## Tuning the lattice parameter a of AlPd3Bi2I2 (I-4m2) by pressure

This section locates, by PBE+D3(BJ) calculations in VASP, the pressure for which the lattice parameter a of AlPd3Bi2I2 (I-4m2) equals 3.7035 Å within 0.0060 Å. Calculations are available only at 0, 1.5, 3 and 4.5 GPa.

Starting at 0 GPa, we obtain 3.7526 Å. The value so far is too high. Since pressure usually shortens the lattice parameters, the next run used 3 GPa, which gave 3.6909 Å. Since the results at 0 GPa and 3 GPa bracket the target, we run at 1.5 GPa, between the two, and obtain 3.7191 Å. The target of 3.7035 Å lies between the results for 1.5 GPa and 3 GPa, which are neighbouring settings, but neither is within the tolerance. The closer one is 3 GPa, with 3.6909 Å. Linear interpolation between the two reaches the target at about 2.3 GPa.